Which of 14 crystals of four elements has a mean nearest-neighbour distance of 2.17 Å, within 0.03 Å? We calculate the mean nearest-neighbour distance for one candidate at a time with PBEsol in VASP 6.6.1. The table lists the mean atomic mass of each candidate. These values are already known.

| candidate | mean atomic mass (u) |
|---|---|
| Mg2AlTlCl8 (Cmmm) | 46.96 |
| InAg2AuPd (R3m) | 126.79 |
| Ba3Nb2PbO9 (P-3m1) | 63.27 |
| Cd5TeSeS3 (Imm2) | 86.48 |
| GaSb2AsP2 (P3m1) | 75.02 |
| NaLaZn4P4 (P2/m) | 54.73 |
| NaTlGeF6 (F-43m) | 46.00 |
| CdSnTeSe (P4/mmm) | 109.42 |
| YSc2In3N6 (C2/m) | 50.61 |
| InCuPCl (I2_12_12_1) | 61.20 |
| InAgSeS (R3m) | 83.43 |
| CdAu2GeS4 (Amm2) | 88.40 |
| ZrHfCN (P3m1) | 73.93 |
| ZnBe3Se2S2 (R3m) | 39.31 |

Earlier results for crystals of four elements show that those with a higher mean atomic mass mostly have a larger mean nearest-neighbour distance. This guides the choice.

First candidate: ZrHfCN. Result: 2.28 Å. Too high. We pick a candidate with a lower mean atomic mass, Ba3Nb2PbO9 (63.27 u). The result is 2.17 Å. This is the crystal the search looked for.